Using PBEsol in the unnamed plane-wave code, we search for the biaxial strain in the (001) plane at which the minimum optical phonon frequency of Ba2SnO4 (I4/mmm) equals 81.0 cm⁻¹, give or take 0.5 cm⁻¹. Calculations are available only at -1.6, -0.8, 0, +0.8 and +1.6 %, so the answer has to be one of these settings.

The search opens with a run at 0 %, which gives 86.7 cm⁻¹. Too high so far. Since one run alone does not show which way to go, a second one follows at -0.8 %, yielding 89.2 cm⁻¹. From a straight line through the two latest points, the target should lie at roughly +1.82 %. A run at +1.6 %, the nearest setting to this, yields 81.1 cm⁻¹. The result is therefore acceptable and no further runs are needed.